Share of Zr replaced by Hf needed for a target longitudinal speed of sound in ZrN (rock salt)

The question is which share of Zr replaced by Hf brings the longitudinal speed of sound of ZrN (rock salt) to 6.84 km/s, within 0.10 km/s. It is answered with r2SCAN in VASP. Values are available at 0, 25, 50, 75 and 100 %. Other settings have no entries.

We start at 100 %. This gives 6.10 km/s.

The first result, from an end setting, was too low. Settings on one side are all that is left. We try 50 % next. The result is 6.86 km/s.

The target is met within the tolerance. The search ends after two runs.

By interpolation between the runs, the value 6.84 km/s lies at about 51.3 %.